Matching a required maximum zone-centre phonon frequency without LO shift within crystals of four elements

The maximum zone-centre phonon frequency without LO shift of 12 crystals of four elements is calculated one candidate at a time, with MACE-MPA-0+D3(BJ) in MACE 0.3.16, until one reaches 751.75 cm⁻¹ within 20.00 cm⁻¹. Earlier calculations provide the bulk modulus listed below for each candidate.

| candidate | structure | bulk modulus (GPa) |
|---|---|---|
| ZnCd4TeSe4 | R3m | 45 |
| BeCd2HgTe4 | Pmm2 | 46 |
| ZrHf2Se5S | P3m1 | 32 |
| LaTaPb2O6 | C2/m | 123 |
| Ba2Ti3PbO9 | P-3m1 | 180 |
| Li2NbBiO6 | R-3 | 127 |
| TiSn2SeS5 | P3m1 | 37 |
| AlGa2InO6 | R3 | 197 |
| HfSi2SnO8 | P2 | 192 |
| Mg2ZnCdO4 | P3m1 | 115 |
| ZnCdH4O4 | P2/m | 58 |
| Zn5CdSe2S4 | P3m1 | 69 |

The choice is guided by earlier results for crystals of four elements: a higher bulk modulus usually comes with a higher maximum zone-centre phonon frequency without LO shift.

The first candidate is Zn5CdSe2S4, with a maximum zone-centre phonon frequency without LO shift of 335.39 cm⁻¹.

The value falls short of the target, so the next candidate has a higher bulk modulus. Mg2ZnCdO4, at 115 GPa, gives 595.29 cm⁻¹.

Drawing a straight line through the two most recent results points to a bulk modulus of roughly 143 GPa. Among the candidates left, Li2NbBiO6 lies closest, at 127 GPa, and its calculation returned 730.28 cm⁻¹.

The value lies below the target, so Ba2Ti3PbO9 is chosen for its higher bulk modulus, 180 GPa. It yields 739.86 cm⁻¹.

That is close enough to the target, and this crystal is the one looked for.